Finding the biaxial strain in the (0001) plane that gives TaNbCo4 (P-6m2) a chosen net spin moment per atom

At which biaxial strain in the (0001) plane does the net spin moment per atom of TaNbCo4 (P-6m2) come to 0.394 μB, within 0.008 μB? The following runs with PBE in GPAW settle this. Only the settings -0.8, 0, +0.8 and +1.6 % can be used for runs.

We start at +0.8 % and obtain 0.372 μB. That falls short of the target. To learn which way to move, we run a second calculation at 0 % and obtain 0.329 μB.

The result moved away from the target. A run on the other side, at +1.6 %, gives 0.397 μB. Since this is close enough to 0.394 μB, within the tolerance, no further runs are needed. The search took three runs in total.